The target is a band gap of 5.16 eV for MgO (rock salt), with a tolerance of 0.03 eV. The setting to be varied is the pressure. All runs use LDA in the unnamed plane-wave code. The choice of setting is limited. A run can be made at -2, -1, 0, 0.9, 2.1, 4.5, 9, 15, 22.5 and 30 GPa only.

The first run, at 0 GPa, gives 5.03 eV. So far the value is too low. To learn which way to go, we calculate at -2 GPa as well. This gives 4.92 eV. On a linear estimate, the target lies at about 2.36 GPa. The nearest setting we can use is 2.1 GPa. There the value is 5.16 eV. This lies within the tolerance of the target, so the search ends.